**Pressure as a handle on the lattice parameter a of Lu2Si2O7 (C2/m)**

The goal is a lattice parameter a of 6.7129 Å, within 0.0040 Å, for Lu2Si2O7 (C2/m). The setting to adjust is the pressure, and each run uses PBEsol in SIESTA 5.4.2. You may choose from 0, 4, 8, 12 and 16 GPa, and no other settings are possible.

At 0 GPa, the first run gives 6.7628 Å. So far the result is too high, and it is known that pressure usually shortens the lattice parameters. The search therefore continues with 4 GPa and obtains 6.7329 Å. Next, a linear estimate from the last two runs gives about 6.7 GPa, so the run is made at 8 GPa. It gives 6.7110 Å. That is close enough to 6.7129 Å to lie within the tolerance, so the search stops after three runs.